# Looking for a target Young's modulus among crystals that contain calcium

The goal: among 11 crystals that contain calcium, find a Young's modulus of 52 GPa. Within 8 GPa is fine. The Young's modulus comes from PBEsol, run in the unnamed code, candidate by candidate.

We already know the volume per atom of each candidate from earlier calculations. Here they are.

| candidate | volume per atom (Å³) |
|---|---|
| CaZn3Ga (I4mm) | 18.3 |
| CaGeO3 (cubic perovskite) | 10.4 |
| CaAu2Sn2 (C2/m) | 24.0 |
| CaMgSn2O6 (R3) | 12.3 |
| Ca4P2O (I4/mmm) | 21.1 |
| Ca2MgO3 (P-3m1) | 12.1 |
| SrCaH4 (Pmn2_1) | 12.8 |
| Ca2LaTaO6 (C2/m) | 14.1 |
| Ca2TiFeO6 (P4/mmm) | 10.8 |
| Ca2Ni2O5 (P4/mmm) | 11.0 |
| Ca4BrClF6 (Pm) | 17.1 |

In crystals that contain calcium, earlier results link the two the other way round. A larger volume per atom mostly means a lower Young's modulus. We let that steer the choice.

The first run is Ca2Ni2O5, and it gives 123 GPa. That's above the target. We go for a larger volume per atom: SrCaH4, with 12.8 Å³. Result: 71 GPa. From the last two points, a straight line gives a volume per atom of roughly 13.5 Å³. Ca2LaTaO6 is closest among the rest, at 14.1 Å³. We get 139 GPa. With Ca2LaTaO6 we drifted away from the target. So there's more to it than the volume per atom. Let's continue. Since the value is too high, the next candidate should have a larger volume per atom. We take Ca4BrClF6, with 17.1 Å³, which gives 53 GPa. So the answer is Ca4BrClF6, with 53 GPa. We needed four runs to get there.